Goal for TaSi (P6_3/mmc): find the pressure that gives a density of 8.884 g/cm³, to within 0.010 g/cm³. Runs are done in GPAW 26.7.0 at the LDA level. Calculations are limited to 0, 1.5, 3 and 4.5 GPa.

Starting at 0 GPa, the calculation gives 8.700 g/cm³. So far the value is too low. Known from physics: pressure raises the density. Next run uses 3 GPa and gives 8.890 g/cm³. That is within the tolerance of the target, so the search stops here. Interpolation between the runs puts exactly 8.884 g/cm³ at about 2.91 GPa.